We look for the pressure at which TiC (rock salt) has a shortest interatomic distance of 2.149 Å. A deviation of up to 0.001 Å is accepted. Each run is a PBEsol calculation with the unnamed code. The list of possible settings is fixed: -2, -1, 0, 0.3, 0.7, 1.5, 3, 7.5 and 10 GPa. Runs at other settings are not possible.

The first run, at 0 GPa, gives 2.147 Å.

So far the result is too low. From physics, pressure usually brings the atoms closer together. The next setting is chosen on the side this points to. -2 GPa gives 2.152 Å.

From a linear estimate, the target lies at about -0.80 GPa. We pick -1 GPa, the nearest available setting, and get 2.149 Å.

This matches 2.149 Å within the tolerance. No further runs are needed.